Using PBEsol in SIESTA, we calculate the in-plane stress of In3As2P (Imm2) at several settings of the biaxial strain in the (001) plane, looking for the one that gives −0.6 GPa within 0.1 GPa. Runs are available at -1.6, -0.8, +0.8 and +1.6 % and at no other settings.

A first calculation at +1.6 % yields 1.2 GPa.

Our current value is too high. Because more stretching needs more tensile stress, the next run uses −0.8 %, and the result is −0.6 GPa.

This is within the tolerance of the target, so the search ends here after two runs.